PBEsol calculations in VASP are used to identify, among 14 crystals of space group C2, a crystal whose formation energy equals −0.6546 eV/atom within 0.0800 eV/atom. One candidate is calculated at a time.

The following table gives the mean atomic mass of each candidate, which is known in advance.

\begin{tabular}{lr}
\hline
candidate & mean atomic mass (u) \\
\hline
TaNbAl2O8 & 38 \\
InSbTe2Se & 114 \\
CsRbLa2Si8 & 60 \\
ZnAl4CdSe8 & 66 \\
CdSi2GeO7 & 32 \\
CuAsN2 & 42 \\
Al3InCu2Au2Te8 & 109 \\
Al2In5N7 & 52 \\
KCrBi2O7 & 56 \\
TiHg4GeSe8 & 111 \\
Nb6As5P & 80 \\
TiNbN2 & 42 \\
MgZn4CdTe6 & 97 \\
NbW2CN2 & 83 \\
\hline
\end{tabular}

Among crystals of space group C2, a higher formation energy has mostly been found together with a higher mean atomic mass in earlier work. The selection is guided accordingly.

A value of −1.2881 eV/atom is obtained for KCrBi2O7, the first candidate.

The result lies below the target, and the next candidate is therefore Nb6As5P, whose mean atomic mass is higher at 80 u. A value of −0.8054 eV/atom is obtained.

The target is estimated at a mean atomic mass of about 87 u by a straight line through the last two points, and NbW2CN2, with 83 u, is the closest remaining choice. It gives −0.6545 eV/atom.

With this value, the target of −0.6546 eV/atom is reached, and this crystal was taken as the answer after three runs.